Here we search for the share of O replaced by S that gives W2MoO9 (Cmmm) a formation energy of −0.079 eV/atom, with a tolerance of 0.020 eV/atom, by running PBEsol calculations in VASP. Runs are available at 0, 33.3, 66.7, 88.9 and 100 % and at no other settings.

A first calculation at 33.3 % yields −1.204 eV/atom. This falls short of the target. To find out which way to move, we make a second run at 66.7 %, which gives −0.747 eV/atom.

Since the last step helped but fell short, the next run is at 100 %, further along. It gives −0.065 eV/atom. This result is close enough to the target, so the search stops after three runs. Interpolated between the runs, the setting for exactly −0.079 eV/atom is about 99.3 %.

Below is the full list of runs from the steps above, kept in the order in which they were made.

| share replaced (%) | formation energy (eV/atom) |
|---|---|
| 33.3 | −1.204 |
| 66.7 | −0.747 |
| 100 | −0.065 |